Task: find the strain along [111] under uniaxial stress at which the birefringence of NaLiS (half-Heusler) reaches 0.011, within 0.001. Each trial is a PBE calculation in VASP. Keep in mind that calculations are possible at 0, +0.8, +1.6 and +2.4 % only.

At +2.4 %, the first run gives 0.016.

Since the starting setting was an extreme one and its result came out too high, the search can only move in one direction. Trying +0.8 % gives 0.005.

The last two runs, joined by a straight line, point to about +1.67 %. At +1.6 %, the nearest setting available, the result is 0.011.

The target of 0.011 is now met within the tolerance, and the search is complete.